## Finding the strain along [100] under uniaxial stress that gives Si4GeSnN8 (Pm) a chosen density

Here we look for the strain along [100] under uniaxial stress at which the density of Si4GeSnN8 (Pm) equals 4.134 g/cm³, within 0.005 g/cm³, based on GFN1-xTB calculations in tblite. Runs are available only at the following settings: -2.4, -1.2, 0, +1.2 and +2.4 %.

The first calculation is done at 0 % and comes out at 4.185 g/cm³.
The value so far is too high. Since stretching a crystal usually lowers its density, the next setting to try is +2.4 %, and it gives 4.137 g/cm³.
That is within the tolerance, so the search ends here.